Which of 10 crystals of space group I-42m had a band gap of 0.7 eV, within 0.1 eV? The band gap was calculated for one candidate at a time with HSE06 in VASP 6.6.1. The structures used here had first been relaxed with r2SCAN.

The table gives the mean atomic mass of each candidate, known in advance.

| candidate | mean atomic mass (u) |
|---|---|
| In4SbAsP2 | 90 |
| Cu2HgSiSe4 | 84 |
| Al4SbAsP2 | 46 |
| Li2HgSiTe4 | 94 |
| Ga4SbAsP2 | 67 |
| TiCu2HgTe4 | 111 |
| Si7C | 26 |
| GaInCu2S4 | 55 |
| BeCdPb2As4 | 104 |
| ZnBePb2As4 | 99 |

Among crystals of space group I-42m, a higher mean atomic mass had mostly gone together with a smaller band gap in earlier results. The search made use of this.

The first candidate was Al4SbAsP2, with a band gap of 1.6 eV. With the result too high, the next pick was Cu2HgSiSe4, whose mean atomic mass was higher at 84 u. It gave 0.9 eV. A straight line through the last two results put the target at a mean atomic mass of about 95 u. Of the remaining candidates, Li2HgSiTe4 came nearest, with 94 u, and it gave 1.6 eV. Contrary to the rule of thumb, Li2HgSiTe4 took the value further from the target. The mean atomic mass alone did not decide the outcome, and the search continued. Since the value was above the target, TiCu2HgTe4 was tried next, with a higher mean atomic mass of 111 u. The result was 0.7 eV. This crystal met the target, and the search ended there.